Finding the biaxial strain in its plane that gives ZrHf2Se6 (single layer) the wanted minimum direct gap

I need the biaxial strain in its plane at which ZrHf2Se6 (single layer) has a minimum direct gap of 1.28 eV, with a tolerance of 0.01 eV. To find it I ran PBEsol calculations in GPAW 26.7.0 at several settings. Only the following settings can be run: -1.5, 0, +1.5 and +3 %.

The first run, at 0 %, gives 1.24 eV. The result lies below the target. To see which way the value moves, I made a second run at +1.5 %. It comes out at 1.28 eV. This value is acceptable, and I stopped the search.